The search covers 12 films that contain ruthenium. Surface energy is calculated successively with PBEsol in Quantum ESPRESSO until a value within 0.090 J/m² of 2.734 J/m² is found. Table: mean nearest-neighbour distance per candidate, from earlier calculations.

| candidate | crystal structure | film | mean nearest-neighbour distance (Å) |
|---|---|---|---|
| IrRu(11-20) | WC type | 6.8 Å | 2.5761 |
| Al5Ni2IrRu2(110) | P4mm | 8.4 Å | 2.4858 |
| GaRu3(100) | I4/mmm | 5.6 Å | 2.5846 |
| IrRu3(100) | Imm2 | 6.8 Å | 2.5652 |
| RhRu2(001) | C2/m | 6.1 Å | 2.5915 |
| ZrHfRu2Sb2(11-20) | R3m | 4.4 Å | 2.4830 |
| CoRu3(100) | Imm2 | 8.0 Å | 2.4760 |
| Al4CuRu(101) | P4/mmm | 6.7 Å | 2.4355 |
| Ta2NbRu3(110) | P4/mmm | 4.3 Å | 2.5696 |
| HgRu2Si(110) | P4/mmm | 6.2 Å | 2.5324 |
| TiAlRu2(110) | P4/mmm | 6.4 Å | 2.5491 |
| TiNbRu2(110) | P4/mmm | 4.3 Å | 2.5406 |

For films that contain ruthenium, earlier results indicate that the surface energy is mostly higher where the mean nearest-neighbour distance is larger. Candidates are selected accordingly. The first candidate is RhRu2(001). Its surface energy is 2.849 J/m². Since the value is above the target, GaRu3(100) is chosen for its smaller mean nearest-neighbour distance (2.5846 Å). Result: 2.760 J/m². This is the crystal being searched for, and the search ends.